We want to know at which pressure the band gap of ZnO (wurtzite) comes to 2.69 eV, allowing a deviation of 0.01 eV. Calculations with HSE06@PBE in GPAW give the answer. The crystal structures were relaxed beforehand with PBEsol, a different method from the one used for these calculations. Keep in mind that the settings are fixed in advance. Only 0, 2, 4 and 8 GPa can be used.

We start at 0 GPa. This gives 2.57 eV. The first run was made at an extreme setting, and the result was below the target. This leaves settings on one side only. We therefore try 4 GPa next and obtain 2.63 eV. A straight line through the last two runs reaches the target at about 8.0 GPa. The nearest available setting is 8 GPa, which gives 2.69 eV. That is close enough to 2.69 eV, and no further runs are needed.

The table below lists all the runs described above, in the order in which they were carried out.

| pressure (GPa) | band gap (eV) |
|---|---|
| 0 | 2.57 |
| 4 | 2.63 |
| 8 | 2.69 |